Which of 12 films that contain tin has a surface energy of 1.434 J/m², within 0.060 J/m²? The surface energy is calculated for one candidate at a time with PBEsol in VASP 6.6.1. For each candidate, the mean nearest-neighbour distance is known from earlier calculations. The values follow.

```
candidate          crystal structure    film  mean nearest-neighbour distance (Å)
AuPd2Sn2(11-20)                 P3m1   8.9 Å                                2.679
NiAg2Sn(100)                  Pmn2_1   4.6 Å                                2.645
SnPb2Te2Se(10-10)              P-3m1   7.7 Å                                2.932
SnS(010)                        Pnma  10.0 Å                                2.545
SnPbTeSe(11-20)                  R3m   4.4 Å                                2.809
MnAl2FeSn2(001)                P-4m2  12.0 Å                                2.547
MgSnO3(0001)                     R-3  14.1 Å                                2.011
Ge4SnTe4S(11-20)                 R3m   4.2 Å                                2.667
GeSnSb2Te5(010)                   Cm  12.2 Å                                2.829
SnO2(001)                       Pbcn   5.3 Å                                2.007
TiNiSn(110)             half-Heusler   4.1 Å                                2.369
CoSn(10-10)                   P6/mmm   6.0 Å                                2.508
```

The choice is guided by earlier results for films that contain tin. In these, a larger mean nearest-neighbour distance mostly comes with a lower surface energy.

Starting with SnS(010) gives 0.469 J/m². Below the target. The search turns to SnO2(001), whose mean nearest-neighbour distance is 2.007 Å, a smaller value. Its result is 1.412 J/m². The crystal meets the target. No further candidates are needed.